In this exercise, the electron affinity of 8 films with (10-10) faces is calculated candidate by candidate with r2SCAN in GPAW, until one is found at 3.59 eV within 0.06 eV. The crystal structures used here had previously been relaxed with PBEsol.

The table below lists the band gap of the candidates, as obtained in earlier calculations.

| candidate | crystal structure | film | band gap (eV) |
|---|---|---|---|
| AlGaCu2O4(10-10) | P-3m1 | 5.0 Å | 1.3 |
| Sn(10-10) | P6_3/mmc | 4.0 Å, H-capped | 1.4 |
| Zn2TeSe(10-10) | – | 7 Å, Se at the surface | 2.4 |
| Li2HfF6(10-10) | P-31m | 8.6 Å | 8.4 |
| ZnTe(10-10) | – | 7 Å, Te at the surface | 2.3 |
| SiC(10-10) | P6_3mc | 10.7 Å, H-capped | 3.0 |
| AlP(10-10) | wurtzite | 16.7 Å | 2.2 |
| GaN(10-10) | wurtzite | 8.3 Å | 2.1 |

Earlier results for films with (10-10) faces show that those with a larger band gap mostly have a smaller electron affinity. This guides the choice of the next candidate. The first calculation, for SiC(10-10), yields an electron affinity of 2.22 eV. The result falls short of the target. We therefore turn to AlGaCu2O4(10-10), whose band gap is smaller at 1.3 eV, and obtain 3.69 eV. Joining the last two results by a straight line, we expect the target at a band gap of roughly 1.4 eV. Among the candidates left, Sn(10-10) (1.4 eV) is nearest, and its result is 3.55 eV. The result matches the target of 3.59 eV within the tolerance, so this is the crystal we were looking for.